Finding the biaxial strain in the (0001) plane that gives Nb5N6 (P6_3/mcm) the wanted density

The aim is to locate the biaxial strain in the (0001) plane for which Nb5N6 (P6_3/mcm) has a density of 7.187 g/cm³, accurate to 0.030 g/cm³, and MACE calculations at the MACE-MPA-0 level serve this purpose. In practice this question can only be addressed at -3, -1.5, 0, +1.5 and +3 %, since these are the only settings at which runs are possible.

A calculation at +3 % provides the starting value of 7.076 g/cm³.

The result so far was too low, and since stretching a crystal usually lowers its density, the next run used +1.5 %, which gave 7.199 g/cm³.

The result is therefore close enough to the target, and the search concluded after two runs.